Which of 11 crystals that contain sodium has a longitudinal speed of sound of 3.75 km/s, to within 0.10 km/s? We calculate the longitudinal speed of sound one candidate at a time with PET-MAD-S 1.6+D3(BJ) in UPET 0.3.1. From earlier calculations, the candidates have the following volumes per atom.

| candidate | structure | volume per atom (Å³) |
|---|---|---|
| NaAgCl2 | P4/mmm | 21.29 |
| Na4SeS | Pmmn | 23.68 |
| NaSbF4 | R-3m | 13.93 |
| NaCdF3 | cubic perovskite | 16.23 |
| KNaSe | P4/nmm | 30.44 |
| Na8Se3S | Pm-3m | 24.39 |
| Na3LiH4 | Pm-3m | 11.91 |
| NaBiS2 | Cmmm | 23.32 |
| NaBiF4 | R-3m | 14.69 |
| NaAsF4 | R-3m | 12.45 |
| Na2LiF3 | Immm | 10.65 |

Among crystals that contain sodium, a larger volume per atom has in earlier results mostly gone with a lower longitudinal speed of sound, and we use this to pick the next candidate.

First we calculate Na2LiF3 and obtain 6.19 km/s. This is too high, so we go to a crystal with a larger volume per atom: KNaSe, whose volume per atom is 30.44 Å³. It gives 3.78 km/s. So this is the crystal that matches the target of 3.75 km/s, and the search ends.